**Locating a crystal with a given isotopically pure lattice thermal conductivity at 300 K among crystals that contain niobium**

Which of 10 crystals that contain niobium has an isotopically pure lattice thermal conductivity at 300 K of 6.54 W/(m K), to within 0.70 W/(m K)? The isotopically pure lattice thermal conductivity at 300 K is calculated for one candidate at a time, with PBEsol in VASP.

The table below lists the transverse speed of sound of every candidate, taken from earlier calculations.

| candidate | transverse speed of sound (km/s) |
|---|---|
| Ba2Nb2O7 (C2/m) | 1.89 |
| NaNbS2 (P6_3/mmc) | 3.52 |
| NbCu3Se4 (P-43m) | 2.09 |
| NbFeSb (half-Heusler) | 3.15 |
| LiNbO2 (P6_3/mmc) | 4.35 |
| Ca2Nb2O7 (C2/m) | 2.87 |
| NbGaO4 (I-4m2) | 3.06 |
| NbAlO4 (I-4m2) | 3.88 |
| NaNbSe2 (P6_3/mmc) | 2.74 |
| LiNbO3 (R3c) | 3.79 |

For crystals that contain niobium, previous calculations suggest that the transverse speed of sound and the isotopically pure lattice thermal conductivity at 300 K tend to rise together. We choose the next candidate on that basis. For Ca2Nb2O7, the first candidate, the calculated isotopically pure lattice thermal conductivity at 300 K is 4.86 W/(m K). Since the value is too low, we try NbGaO4, whose transverse speed of sound is higher at 3.06 km/s. The result is 6.38 W/(m K). This is the crystal we were looking for, so the search stops here.